Search over the pressure for a desired volume per atom of ZrHf2SiO8 (Cm)

For ZrHf2SiO8 (Cm), the aim is a volume per atom of 12.4 Å³ within 0.1 Å³. The pressure is varied, and each setting is calculated with PBE in SIESTA 5.4.2. Only the settings 0, 2.5, 5, 7.5 and 10 GPa were available for the runs.

The initial setting is 0 GPa, and it gives 12.9 Å³. Because pressure lowers the volume per atom, a result that is too high tells us which side of the range to try next. We therefore choose 5 GPa and obtain 12.1 Å³. A straight line through the last two runs reaches the target at about 3.1 GPa. The nearest available setting is 2.5 GPa, which gives 12.4 Å³. Since this matches the target of 12.4 Å³ within the tolerance, no further runs are needed.